The question here is at which biaxial strain in the (001) plane the maximum zone-centre phonon frequency without LO shift of MgGa2O4 (spinel) reaches 686.7 cm⁻¹, within 1.0 cm⁻¹. I answered it with PBEsol calculations in VASP 6.6.1. The calculations can only be done at -3, -2, -1 and 0 %.

At 0 %, the first run gives 679.3 cm⁻¹. The first result, taken at the outermost setting, was under the target. The search can only move one way from there, so −1 % followed, giving 686.2 cm⁻¹. The result matches 686.7 cm⁻¹ within the tolerance. So the search stops after two runs.